We look for a band gap of 1.01 eV, within 0.08 eV, among 12 crystals that contain magnesium. Each candidate is calculated in turn with PBEsol in FLEUR. All structures used here come from an earlier relaxation with LDA. We already have the mean atomic mass for all candidates, as listed here.

```
candidate                  mean atomic mass (u)
Mg2ZrSnO6 (P4/mmm)                        35.45
MgZnCd2Te4 (I-4)                         103.11
Na2MgHg (P6_3/mmc)                        67.72
LuMg (CsCl type)                          99.64
MgTl3 (P6_3/mmc)                         159.36
MgSc7 (P-6m2)                             42.37
RbMgF3 (cubic perovskite)                 33.35
MgZn2CdO4 (P4mm)                          41.43
MgZnHg2Te4 (I-4)                         125.16
MgZnO2 (Imma)                             30.42
MgZn2O3 (P3m1)                            33.84
Mg2ZnCdO4 (P3m1)                          36.30
```

For crystals that contain magnesium, earlier results suggest that mean atomic mass and band gap move in opposite directions: a higher mean atomic mass usually means a smaller band gap. This is how the candidates are chosen.

The first candidate is MgZn2O3, with a band gap of 1.27 eV. The result is too high. We move to a crystal with a higher mean atomic mass, MgZn2CdO4 (41.43 u), which gives 0.33 eV. Below the target. Next is Mg2ZrSnO6, with a mean atomic mass of 35.45 u, which is lower. The calculation gives 0.98 eV. So this crystal meets the target 1.01 eV, and no further candidates need to be checked.